The aim is the pressure at which Ti3VSi4 (Pm) has a lattice parameter a of 4.799 Å (tolerance 0.007 Å). Runs were done with PBEsol in VASP. Only 0, 5, 10, 15 and 20 GPa can be run, and nothing in between.

The initial calculation at 5 GPa gives 4.875 Å.

Current result: too high. Pressure usually shortens the lattice parameters, so the correction points one way, and 15 GPa is the next run. It gives 4.804 Å. That is within the tolerance of the target, so the search stops here after two runs.